## Finding the biaxial strain in the (0001) plane that gives InSe (P-6m2) a chosen density

At which biaxial strain in the (0001) plane does the density of InSe (P-6m2) reach 5.411 g/cm³, within 0.008 g/cm³? We answer this with RPBE+D3 calculations in GPAW 26.7.0. We can run the calculation only at -2.4, -1.6, -0.8 and 0 %.

A first calculation at 0 % returns 5.310 g/cm³.

So far the value is too low. Given that stretching a crystal usually lowers its density, the search turns to −0.8 %, where the calculation yields 5.362 g/cm³.

From a linear estimate through the last two points, the target lies at about −1.55 %. At −1.6 %, the closest available setting, the calculation gives 5.415 g/cm³.

With this value inside the tolerance, the search stops. It takes three runs in all.